**Picking a crystal by its band gap from crystals of space group P2_1/c**

Which of 13 crystals of space group P2_1/c has a band gap of 4.4 eV, within 0.1 eV? I calculate the band gap with PBE in VASP 6.6.1, one candidate at a time. All calculations start from structures relaxed with another method, PBEsol. The following table gives the known mean atomic mass of every candidate.

\begin{tabular}{lr}
\hline
candidate & mean atomic mass (u) \\
\hline
WMoC & 97.27 \\
LiNbO3 & 29.57 \\
ZrTiPb2O6 & 64.95 \\
PdSeS & 72.48 \\
ZrS2 & 51.78 \\
Sr2ZnWO6 & 52.05 \\
PdPtSe2S2 & 87.26 \\
ZrO2 & 41.07 \\
PdPtTe4 & 135.32 \\
TaMoO4 & 56.82 \\
ZrSe2 & 83.06 \\
MnTeSe & 87.17 \\
Na2Be2O3 & 16.00 \\
\hline
\end{tabular}

I choose the candidates using a trend from earlier results: among crystals of space group P2_1/c, the band gap is mostly smaller where the mean atomic mass is higher.

1. I begin the search with PdSeS and obtain 0.0 eV.
2. The result is below the target. I therefore choose Na2Be2O3, with a lower mean atomic mass of 16.00 u, and get 4.4 eV.

So this crystal is the one I wanted, and I stop here.